Pressure required for a target mean nearest-neighbour distance in ScTaV2Re2 (Imm2)

The question is which pressure brings the mean nearest-neighbour distance of ScTaV2Re2 (Imm2) to 2.64 Å, with a tolerance of 0.01 Å. It is answered with CHGNet 0.3.0 calculations in the chgnet package. No runs can be made at settings other than 0, 4, 8 and 12 GPa.

Starting at 0 GPa, the result is 2.70 Å.

The last result is too high. Given that pressure usually brings the atoms closer together, the search moves to 4 GPa. This setting yields 2.68 Å.

The last two runs define a straight line that meets the target at about 12.0 GPa. Running at the nearest available setting, 12 GPa, gives 2.64 Å.

This is within the tolerance, and the search ends here.